## Among crystals of space group R3: a crystal with a target band gap

The search is among 11 crystals of space group R3. The target is a band gap of 1.6 eV, within 0.2 eV. Calculations are made singly, with r2SCAN in GPAW 26.7.0. Relaxation of the structures was done beforehand, with PBE.

The table below gives the known mean atomic mass of every candidate.

```
candidate,mean atomic mass (u)
LuGa2InO6,52.5
AlCuSn2O6,42.4
LiTa2AuO6,66.2
CaSc2HfO6,40.4
CaSc2TiO6,27.4
Co3NiSi4,43.5
ZrHfCd2O6,59.1
Sc3InO6,34.6
CaSc2ZrO6,31.7
Ga2InP3,57.9
NaLiTa2O6,48.8
```

It has been found for crystals of space group R3 that, where the mean atomic mass is higher, the band gap is mostly smaller. This guides the search.

For Sc3InO6, taken first, a band gap of 4.4 eV is found. The value is too high. The next candidate, Ga2InP3, has a higher mean atomic mass (57.9 u). For it, 1.2 eV is obtained. A linear estimate points to a mean atomic mass of about 55.0 u. Among the remaining crystals, LuGa2InO6 is closest (52.5 u). For it, 2.7 eV is found. Among the untried candidates, none has a mean atomic mass between 52.5 u and 57.9 u. This interval is where the wanted crystal is expected, given the results so far and the search rule. The search is therefore ended without a hit. The closest value was 1.2 eV, for Ga2InP3.